Problem: at which share of Si replaced by Sn does the volume per atom of Si5GeN8 (Pm) reach 10.70 Å³, within 0.20 Å³? We answer this with PBEsol calculations in VASP 6.6.1. Calculations are available only at the following settings: 0, 40, 60, 80 and 100 %.

Starting at 40 %, the calculation yields 12.61 Å³.

This is too high. With one point we cannot tell which way to go, so a second run is made at 0 %. It gives 10.77 Å³.

Since this result is within the tolerance of the target, no further run is needed.